One at a time, 14 sheets that contain sulfur are calculated with PBE+D3(BJ) in VASP until one reaches an electron affinity of 5.48 eV, within 0.07 eV.

Earlier calculations give the band gap of each candidate:

```
candidate                    form  band gap (eV)
Ga3Se2S              single layer          2.147
AgSO3F               single layer          2.335
MgAu2SiS4                2 layers          1.774
GaS            parallel, S over S          2.249
ZrSeS       turned 180°, S over S          0.552
SnS2        turned 180°, S over S          1.457
PtSn2Se2S4           single layer          1.429
Hf2SnSe3S3               2 layers          0.344
WS3                      2 layers          1.085
ZrHf2TiS8                2 layers          0.566
NbSeSBr2             single layer          1.471
TiS2                     3 layers          0.000
Ti2Sn3S10            single layer          0.875
Pd3P2S8                  2 layers          1.569
```

Within sheets that contain sulfur, earlier results indicate that the electron affinity is mostly smaller where the band gap is larger. This guides which candidate comes next.

For TiS2, the first candidate, the electron affinity comes out as 6.14 eV.

Too high, so the search moves to a larger band gap and takes ZrSeS (0.552 eV), which yields 5.22 eV.

Drawing a straight line through the two latest points gives a band gap near 0.396 eV, so Hf2SnSe3S3 (0.344 eV) is next. It gives 5.52 eV.

This is the crystal the search was looking for.